At which pressure does the minimum optical phonon frequency of MgAgSb (half-Heusler) reach 147 cm⁻¹, within 1 cm⁻¹? We answer this with PET-OMAD-S calculations in UPET 0.3.1. The choice is limited to 0, 1.5, 3 and 6 GPa. A run at a setting in between is not possible.

The first run, at 1.5 GPa, gives 139 cm⁻¹.
The value is too low. We do not yet know the direction, so a second run is made at 0 GPa. The result is 132 cm⁻¹.
A linear estimate puts the target at about 3.2 GPa. We choose the nearest setting, 3 GPa. The run gives 146 cm⁻¹.
This is close enough to 147 cm⁻¹. The search ends after three runs.